At what strain along [0001] under uniaxial stress does the volume per atom of ZrNbC2 (R-3m) come to 11.96 Å³, within 0.01 Å³? This is settled by calculations with GPAW using PBE. Calculations are available only at -1.5, -0.75, 0, +0.75 and +1.5 %, so the answer has to be drawn from these settings.

The search begins at 0 %, where the result is 12.02 Å³.

The result so far was too high, and since stretching a crystal usually gives it more volume, the next run used -0.75 %, which gave 11.98 Å³.

Since the change so far is in the right sense but too small, the calculation is repeated further along at -1.5 % and yields 11.93 Å³.

The target of 11.96 Å³ falls between the results for -1.5 % and -0.75 %, two neighbouring settings, and since neither is within the tolerance, the search concluded without a match. The closest result is that of -0.75 %, at 11.98 Å³, while a straight line between the two points meets the target at about -1.05 %.